# The minimum direct gap of crystals of two elements compared with a target value

The task is to find, among 12 crystals of two elements, one with a minimum direct gap of 1.688 eV, to within 0.100 eV. Each candidate is calculated separately with rVV10 in VASP.

The following table gives the known mean atomic mass of every candidate.

| candidate | structure | mean atomic mass (u) |
|---|---|---|
| SnO | Cmce | 67.35 |
| PbBr2 | P6_3mc | 122.34 |
| BN | P-6m2 | 12.41 |
| Na2S | antifluorite | 26.01 |
| BN | P6_3/mmc | 12.41 |
| SeO2 | Aea2 | 36.99 |
| H3C5 | P2_1/c | 7.88 |
| AlSe | P6_3mc | 52.98 |
| H4C5 | P2_1/c | 7.12 |
| CdCl2 | R-3m | 61.10 |
| BN | wurtzite | 12.41 |
| SnF4 | C2/c | 38.94 |

To choose among the candidates, we use what earlier results for crystals of two elements show: a higher mean atomic mass mostly comes with a smaller minimum direct gap.

The first candidate is Na2S, with a minimum direct gap of 2.305 eV. Since the result lies above the target, we turn to a crystal with a higher mean atomic mass. This is SnF4, at 38.94 u, and it gives 2.718 eV. This is a step in the wrong direction. For SnF4 the mean atomic mass did not predict the result well, which shows that other factors matter too. The search goes on. Since the result lies above the target, we turn to a crystal with a higher mean atomic mass. This is CdCl2, at 61.10 u, and it gives 3.158 eV. With CdCl2 the value moved away from the target. The mean atomic mass is a useful guide but not a complete one, so we continue. Since the result lies above the target, we turn to a crystal with a higher mean atomic mass. This is SnO, at 67.35 u, and it gives 1.626 eV. This crystal meets the target of 1.688 eV, and the search stops after four runs.